## Search among crystals that contain nitrogen for a crystal with the wanted Young's modulus

The question is which of 9 crystals that contain nitrogen has a Young's modulus of 213.8 GPa, to within 7.0 GPa. The Young's modulus is calculated for one candidate at a time with PET-OMat-S in UPET.

Values of formation energy already calculated for the candidates:

\begin{tabular}{lr}
\hline
candidate & formation energy (eV/atom) \\
\hline
ZrHfV2N4 (Cmmm) & -1.3502 \\
Ga3In4N7 (R3m) & -0.1288 \\
YSc2AlN4 (C2/m) & -1.5889 \\
AlB3AsN3 (Cm) & -0.5230 \\
ZrHf2C2N (P2/m) & -1.3163 \\
YAl4N5 (R-3m) & -1.1924 \\
Y4InN5 (R-3m) & -1.3861 \\
Ti3Si3N8 (P-6) & -1.1694 \\
Al2GaIn2N5 (Imm2) & -0.6124 \\
\hline
\end{tabular}

Among crystals that contain nitrogen, a higher formation energy has mostly gone with a lower Young's modulus in earlier results. The search uses this as a guide.

1. First up is AlB3AsN3, which gives 192.6 GPa.
2. As the result is below the target, the next candidate should have a lower formation energy. Al2GaIn2N5, at -0.6124 eV/atom, comes out at 216.8 GPa.

This crystal is the one sought, and the search ends.